### Selection by bulk modulus among crystals that contain vanadium

Among 11 crystals that contain vanadium, the one with a bulk modulus of 294.86 GPa, within 6.00 GPa, is sought. Candidates are calculated one after another with PET-MAD-S 1.6, using UPET.

For each candidate, the formation energy has been determined in earlier calculations:

```
candidate         formation energy (eV/atom)
TaV2N3 (P-6m2)                       −1.3434
VAu3 (P4/mmm)                        −0.0070
TaNbVCN2 (Amm2)                      −0.9158
ZrVSi2 (Pmc2_1)                      −0.5938
Nb2V2CN3 (P3m1)                      −0.9714
ZrVSi2 (P2_1/m)                      −0.6239
VW2CN2 (P3m1)                        −0.5263
ZrV3Si4 (Pm)                         −0.5125
NbV2CN2 (Amm2)                       −0.8153
V2SiS2N2 (P-6m2)                     −0.9972
V3WP4 (P-3m1)                        −0.7740
```

Among crystals that contain vanadium, earlier calculations indicate that those with a higher formation energy generally have a lower bulk modulus, and the selection was made on this basis.

1. V3WP4 is calculated first and gives 187.52 GPa.
2. The result lies below the target, so TaV2N3, whose formation energy is lower at −1.3434 eV/atom, is calculated next. It yields 291.71 GPa.

Its value lies within the tolerance, and it is thus the crystal sought.